Among 12 crystals that contain molybdenum, a crystal with a density within 0.30 g/cm³ of 4.38 g/cm³ is sought. Each candidate is calculated in turn with PET-OMAD-S, using UPET 0.3.1. The known mean atomic mass of the candidates is as follows.

| candidate | mean atomic mass (u) |
|---|---|
| Nb2V3Mo (R-3m) | 72 |
| WMo2O9 (Cmmm) | 43 |
| Nb2MoN3 (P-62m) | 54 |
| HfMo2 (cubic Laves) | 123 |
| TaW2MoP4 (Cm) | 96 |
| HfMo5CN5 (P3m1) | 62 |
| Al8CuRuMo2 (Pmm2) | 48 |
| TaMoCN (Cm) | 76 |
| Ca2WMoO8 (I-4) | 41 |
| HfMoN2 (P4/mmm) | 76 |
| TiAl6Mo (P4/mmm) | 38 |
| MoN (wurtzite) | 55 |

For crystals that contain molybdenum, earlier results indicate that the density is mostly higher where the mean atomic mass is higher. The choice of candidates follows this.

The search begins with HfMoN2. Its density is 11.85 g/cm³. The value is too high, so we turn to TiAl6Mo, whose mean atomic mass is lower at 38 u. Its result is 4.20 g/cm³. The crystal matches the target value 4.38 g/cm³ within the tolerance, which ends the search.